Which of the crystals of three elements reaches a target mean nearest-neighbour distance

Calculations with MACE-MPA-0, run in MACE 0.3.16, are made one candidate at a time to find which of 12 crystals of three elements reaches a mean nearest-neighbour distance of 2.80 Å, within 0.03 Å. Each candidate is listed here with its mean atomic mass, which needs no new calculation.

| candidate | mean atomic mass (u) |
|---|---|
| NdAlO3 (R-3c) | 43.8 |
| Ge4Sn3C3 (Cm) | 68.3 |
| HgPbSe2 (P-4m2) | 141.4 |
| Mg3Se2S (I-4m2) | 43.8 |
| CoW2B2 (Immm) | 89.6 |
| LiIrF6 (R-3) | 39.1 |
| AuPdPt2 (Pmm2) | 173.4 |
| ZrCoGe2 (P4/nmm) | 73.9 |
| LiFe6Ge4 (R-3m) | 57.5 |
| CuGe3Te4 (Cmmm) | 99.0 |
| SrPt3O6 (Cmmm) | 76.9 |
| SrZrN2 (R-3m) | 51.7 |

Among crystals of three elements, a higher mean atomic mass mostly goes with a larger mean nearest-neighbour distance, according to earlier results. The search uses this to choose the next candidate. The first candidate is LiIrF6, and its mean nearest-neighbour distance comes out as 1.94 Å. Too low. A higher mean atomic mass should help, so HgPbSe2 (141.4 u) comes next and yields 2.82 Å. This meets the target: HgPbSe2 gives 2.82 Å.